# Finding the strain along [100] under uniaxial stress that gives BiO2 (C2/c) a target volume per atom

Using HSE06 in the unnamed code, the strain along [100] under uniaxial stress was adjusted from run to run to bring the volume per atom of BiO2 (C2/c) to 14.49 Å³, within 0.02 Å³. The available settings are limited to -2.4, -1.6, -0.8 and 0 %.

A first calculation at 0 % returns 14.54 Å³.

It is known that stretching a crystal usually gives it more volume. As the value at this point was too high, -1.6 % was chosen next and returned 14.39 Å³.

Drawing a straight line through the last two results puts the target near -0.53 %. At -0.8 %, the nearest setting available, the value is 14.46 Å³.

No setting meets the target. The results for the neighbouring settings -0.8 % and 0 % lie either side of 14.49 Å³, but neither falls within the tolerance. The closer of the two is -0.8 %, at 14.46 Å³, and a straight line between them reaches 14.49 Å³ at about -0.50 %.